The question here is the pressure at which the lattice parameter a of LiZnAs (half-Heusler) comes to 5.7890 Å, within 0.0200 Å. It is answered by calculations with PBEsol+U in VASP. Calculations can be done at 0, 4, 8, 12 and 16 GPa and at no other setting.

The search begins at 0 GPa, with a result of 5.8607 Å.
It is known that pressure usually shortens the lattice parameters. With the current value too high, the search continues at 8 GPa, which yields 5.6573 Å.
The last two runs, joined by a straight line, point to about 2.8 GPa. At 4 GPa, the nearest setting available, the result is 5.7472 Å.
Both 0 GPa and 4 GPa miss 5.7890 Å, although the target lies between their results and no setting exists between them. The best available choice is 4 GPa, which gives 5.7472 Å. A linear estimate puts the crossing near 2.5 GPa.